Setting the maximum zone-centre phonon frequency without LO shift of SiGe (Pmna) by varying the biaxial strain in the (001) plane

We determine the biaxial strain in the (001) plane at which SiGe (Pmna) has a maximum zone-centre phonon frequency without LO shift of 511.77 cm⁻¹. The tolerance is 1.00 cm⁻¹. Calculations use PET-MAD-S 1.6 as implemented in UPET. Calculations are available only at -3, -2, -1 and 0 %.

We begin with 0 %, which gives 486.34 cm⁻¹. At the edge of the available range, the first setting gives a value below the target. The search is thus restricted to one side. Setting -1 % is tried next and yields 493.64 cm⁻¹. We draw a straight line through the last two results. It reaches the target at about -3.5 %. At -3 %, the nearest option, we obtain 511.99 cm⁻¹. It matches 511.77 cm⁻¹ within the tolerance. The search ends after three runs.